For GaBi (zinc blende), which biaxial strain in the (110) plane gives a density of 7.19 g/cm³? Within 0.01 g/cm³ is close enough. Calculations with PBE in GPAW 26.7.0 will tell. Bear in mind that the runs are limited to -3, -2, -1 and 0 %.

A first calculation at 0 % gives 6.93 g/cm³. The result so far is too low. Physics gives a guide here: stretching a crystal usually lowers its density. Following it, we choose −1 % and obtain 7.01 g/cm³.

Fit a straight line to the last two points. It meets the target at about −3.3 %. So the next run is at −3 %, the nearest setting, and gives 7.19 g/cm³. That is close enough to 7.19 g/cm³. The search stops after three runs.